## Searching crystals that contain gallium for a target minimum direct gap

We look among 10 crystals that contain gallium for one with a minimum direct gap of 2.0 eV, to within 0.1 eV. Each candidate is calculated separately with HSE06 in VASP. Structural relaxation was done separately, with r2SCAN, ahead of the calculations reported here. The candidates and their known mean atomic mass are listed below.

\begin{tabular}{lr}
\hline
candidate & mean atomic mass (u) \\
\hline
AlGaCu2S4 (I-42m) & 44 \\
TaGaO4 (C2/m) & 52 \\
Al2GaInP4 (Amm2) & 45 \\
GaAlP2 (P-4m2) & 40 \\
Al3Ga2Sb4P (R3m) & 74 \\
Ga4SbAs3 (Cm) & 78 \\
AlGa2As2P (P3m1) & 58 \\
Al2GaB2As5 (Imm2) & 52 \\
GaB2PN2 (P3m1) & 25 \\
Al2GaAsP2 (P3m1) & 43 \\
\hline
\end{tabular}

Among crystals that contain gallium, a higher mean atomic mass has mostly gone with a smaller minimum direct gap in earlier results, and this guides which candidate to try next. Starting with TaGaO4, we obtain 6.1 eV. Too high. We move to a crystal with a higher mean atomic mass, namely Ga4SbAs3 (78 u), which gives 0.9 eV. A straight line through the last two results suggests a mean atomic mass near 72 u. Al3Ga2Sb4P, at 74 u, is the nearest remaining candidate and yields 0.7 eV. Al3Ga2Sb4P went the wrong way, contrary to the rule of thumb. Clearly the mean atomic mass does not decide everything here, and we carry on. To bring the value up toward the target, we try a lower mean atomic mass. AlGa2As2P, at 58 u, gives 2.0 eV. AlGa2As2P meets the target with 2.0 eV.